For NbPb2BiO6 (P4/mmm), the lattice parameter c should reach 8.3819 Å, give or take 0.0060 Å. The setting varied is the pressure, and each run uses PBEsol in the unnamed plane-wave code. Runs are available only at the following settings: 0, 2, 4 and 6 GPa.

The search starts at 6 GPa, which gives 8.3076 Å.

So far the result is too low. It is known that pressure usually shortens the lattice parameters, which points the search toward 2 GPa. That run gives 8.3809 Å.

This result is close enough to the target of 8.3819 Å, and the search stops after two runs.